## Ta2O5 (I4/mmm): the volume per atom as a function of the pressure

The task is to determine the pressure that brings the volume per atom of Ta2O5 (I4/mmm) to 18.737 Å³ ± 0.060 Å³, by calculations with PBE in Quantum ESPRESSO 7.5. The accessible settings are limited to 0, 2.5, 5 and 10 GPa.

At 0 GPa, the starting point, the result is 19.059 Å³. It is established that pressure lowers the volume per atom. With the value so far too high, the search continues at 5 GPa. The result is 18.420 Å³.

By a linear estimate from the two most recent runs, the target lies at about 2.5 GPa. At 2.5 GPa, the nearest available setting, the result is 18.731 Å³. This is within the tolerance, and the search ends.